At which biaxial strain in the (100) plane does the in-plane stress of TiVO4 (Cmmm) reach -11.52 GPa, within 2.00 GPa? We answer this with PET-OMat-S calculations in UPET. The choice is limited to -2.4, -1.2, +1.2 and +2.4 %, the only settings at which runs can be made.

Start with +1.2 %: the result is 6.25 GPa. Because more stretching needs more tensile stress, a value that is too high points to -2.4 %. That run gives -14.69 GPa. The target lies between the results at -2.4 % and +1.2 %, so we try -1.2 %, which lies between them. It gives -6.89 GPa. Here the search ends without a match. The results for -2.4 % and -1.2 % bracket -11.52 GPa, but neither is close enough. The best available is -2.4 %, giving -14.69 GPa. Straight-line interpolation puts the target at about -1.9 %.